### Finding the strain along [001] under uniaxial stress that gives In2AsP (P-4m2) its wanted band gap

For In2AsP (P-4m2), we search for the strain along [001] under uniaxial stress that brings the band gap to 0.319 eV, within 0.010 eV. Each run uses r2SCAN in VASP 6.6.1. The available runs use 0, +1.5, +3 and +4.5 %, and nothing lies in between.

The first run, at 0 %, gives 0.528 eV. The search starts at the end of the available range, but the value there is too high. As a result, every remaining candidate lies on one side, and +1.5 % comes next. It yields 0.467 eV. The last two runs, joined by a straight line, point to about +5.1 %. At +4.5 %, the nearest available setting, we find 0.323 eV. With this value inside the tolerance, no further run is needed.